For GaAlN2 (Cm), we search for the share of Ga replaced by In that brings the volume per atom to 10.9 Å³, accepting any result within 0.1 Å³. All runs use SevenNet-l3i5+D3(BJ) in SevenNet. Runs are available at 0, 25, 50, 75 and 100 % and at no other settings.

The first run, at 75 %, gives 12.4 Å³.

This is too high. With a single run we cannot tell which direction to move, so a second run is made at 100 %. It gives 12.9 Å³.

The result went in the wrong direction, so we turn around to 50 %, which gives 11.9 Å³.

The result moved the right way but is still short of the target, so we go on to 25 %, which gives 11.4 Å³.

The change was in the right direction but too small. Going further, to 0 %, gives 10.9 Å³.

With this result inside the tolerance, we stop after five runs.